### Screening of crystals of space group I-42m for a specified band gap

This memo sets out a search among 10 crystals of space group I-42m for a band gap of 2.462 eV within 0.200 eV, calculating one candidate at a time with r2SCAN in VASP. The geometries used here are those obtained from an earlier relaxation with LDA. The candidates and their known mean atomic masses are listed below.

| candidate | mean atomic mass (u) |
|---|---|
| Cu3AsSe4 | 73 |
| Be2SiSnN4 | 28 |
| Ga4Fe2WMoGe4 | 80 |
| Cs2RbTaO8 | 55 |
| Hg2GeSe4 | 113 |
| In4As3P | 89 |
| NbGa4Fe2WGe4 | 80 |
| BaCaTi2O6 | 37 |
| CrGa4Fe2WGe4 | 76 |
| BaCaHf2O6 | 63 |

In crystals of space group I-42m, earlier calculations show the band gap tending to be smaller when the mean atomic mass is higher. Candidates are chosen with this in mind.

Be2SiSnN4 was calculated first and gives 3.516 eV. Being too high, this points towards a higher mean atomic mass. The candidate BaCaTi2O6, with a mean atomic mass of 37 u, gives 2.445 eV. This is the crystal sought, and the search ends after two runs.